Target: a mean nearest-neighbour distance of 2.207 Å (tolerance 0.001 Å) for Si5Sn2C (Cmm2), adjusted through the strain along [100] under uniaxial stress. Method: WC, SIESTA. The computed settings are restricted to -3, -2, -1 and 0 %.

A first run was made at −3 %. It gives 2.198 Å. Because stretching a crystal usually moves its atoms apart and the present value is too low, setting −2 % was taken next. It gave 2.202 Å. The last two results, connected by a straight line, meet the target at about −0.8 %. At −1 %, the closest available setting, the result is 2.207 Å. With this result inside the tolerance, the search is complete. It required three runs.